Locating a target volume per atom among crystals that contain antimony

The question here is which of 15 crystals that contain antimony has a volume per atom of 26.348 Å³, within 0.800 Å³. The volume per atom is calculated with r2SCAN in VASP 6.6.1, one candidate at a time. The mean atomic mass of each candidate is already known and is listed below.

| candidate | mean atomic mass (u) |
|---|---|
| AlGa7Sb4As4 (P3m1) | 81 |
| B2SbN (R3m) | 39 |
| GaIn2Sb3 (Imm2) | 111 |
| RhSbSe (P2_13) | 101 |
| HfIrSb (half-Heusler) | 164 |
| MgSiSb2O8 (Amm2) | 35 |
| GeSb2Te2S2 (Imm2) | 91 |
| BiSb6As (R3m) | 127 |
| Cu3SbS4 (P1) | 55 |
| Ga2In4Sb3As3 (P-4m2) | 99 |
| Ga4InSb3P2 (Imm2) | 82 |
| MnSb (NiAs type) | 88 |
| Al2Ga3InSb4As2 (C2) | 85 |
| NaCdSb (P4/nmm) | 86 |
| GdSb (rock salt) | 140 |

The choice is guided by a trend seen in earlier results for crystals that contain antimony: a higher mean atomic mass mostly comes with a larger volume per atom.

For Ga2In4Sb3As3, the first candidate, the result is 29.759 Å³. The value lies above the target, so the next candidate should have a lower mean atomic mass. We choose AlGa7Sb4As4 (81 u) and obtain 25.888 Å³. This is the crystal that was sought, so the search ends here.